**Progress on a search of crystals of space group P-6m2 that contain antimony by density**

The question is which of 10 crystals of space group P-6m2 that contain antimony has a density of 8.2 g/cm³, within 0.2 g/cm³. We calculate the density with PBEsol in VASP, one candidate at a time. Below is the mean atomic mass of each candidate, which is available before any of the new calculations.

```
candidate	mean atomic mass (u)
GaSb2P3	67.7
Li2AgSbO4	38.4
Na2LiSbO4	29.8
Fe2SbSe	78.1
Fe4Sb2TeSe	84.2
InSb2P3	75.2
TlSb2P3	90.1
Li2Be2SbAs	38.1
AlSb2P3	60.6
In2BiSb3	134.0
```

For crystals of space group P-6m2 that contain antimony, previous results suggest that the mean atomic mass and the density tend to rise together: a higher mean atomic mass mostly means a higher density. The search makes use of this. A first run for TlSb2P3 yields 5.5 g/cm³. That is too low, so the next candidate should have a higher mean atomic mass. We chose In2BiSb3, whose mean atomic mass is 134.0 u, and it gives 8.1 g/cm³. The result lies close enough to 8.2 g/cm³, which makes this crystal the one we wanted. The search ended after two runs.